At which share of Nb replaced by As does the density of states near the Fermi level of Nb (bcc) come to 1.45 states/eV per atom, within 0.04 states/eV per atom? This was determined from PBEsol calculations in the unnamed plane-wave code. Only a fixed set of settings can be used for the runs, namely 0, 3.12, 6.25 and 12.5 %.

The initial run was done at 12.5 % and yields 0.68 states/eV per atom. 3.12 % was taken next, giving 1.21 states/eV per atom. This follows because the first run, made at an extreme setting, was too low, so only settings on one side were left. Moving in the same direction, a run at 0 % was made, since the last step did not go far enough. It yields 1.42 states/eV per atom. The target of 1.45 states/eV per atom is thus met within tolerance, and the search stops here.

The table below lists every run mentioned above, in the sequence in which the runs were made.

| share replaced (%) | DOS within 0.4 eV of the Fermi level (states/eV per atom) |
|---|---|
| 12.5 | 0.68 |
| 3.12 | 1.21 |
| 0 | 1.42 |